Matching a target degree of spin polarisation near the Fermi level within crystals that contain oxygen

A crystal is sought among 13 crystals that contain oxygen whose degree of spin polarisation near the Fermi level lies within 4.00 % of 80.22 %. The candidates are calculated in turn with revPBE, run in SIESTA. The crystal structures were relaxed beforehand with PBEsol. The search is guided by the mean atomic mass, which is known for all candidates:

| candidate | mean atomic mass (u) |
|---|---|
| SrCaRu2O6 (P4/mmm) | 42.6 |
| SrTi3O6 (R32) | 32.7 |
| CaFeSO (P6_3mc) | 36.0 |
| VAlO3 (R32) | 25.2 |
| TiNbO4 (I-4m2) | 34.1 |
| SrFe2O3 (Cmmm) | 41.2 |
| Ba2MnFeO6 (P4/mmm) | 48.1 |
| VSbO4 (Cmmm) | 39.4 |
| La2AlRuO6 (P4/mmm) | 50.2 |
| FeCoO2 (P4/mmm) | 36.7 |
| HfRuSn2O6 (P4/mmm) | 61.3 |
| VO2 (P4_2/mnm) | 27.6 |
| Ba2TaFeO6 (P4/mmm) | 60.7 |

For crystals that contain oxygen, earlier results suggest that a higher mean atomic mass usually comes with a lower degree of spin polarisation near the Fermi level, so the choice follows that trend.

We start with VAlO3, which gives 100.00 %. This is too high, so a crystal with a higher mean atomic mass is taken next: SrTi3O6, with 32.7 u. It gives 94.31 %. From a linear estimate, the target corresponds to a mean atomic mass of roughly 51.3 u. We therefore calculate La2AlRuO6, whose mean atomic mass of 50.2 u is nearest to this, and obtain 25.02 %. The last two points, taken on a straight line, give about 36.3 u as the mean atomic mass for the target. The nearest remaining crystal is CaFeSO, at 36.0 u, and it yields 96.27 %. A linear estimate places the target near a mean atomic mass of 39.2 u. The next candidate is VSbO4 (39.4 u), the closest of those remaining, with a result of 82.15 %. With a result this close to 80.22 %, this crystal is the one looked for, and the search is complete.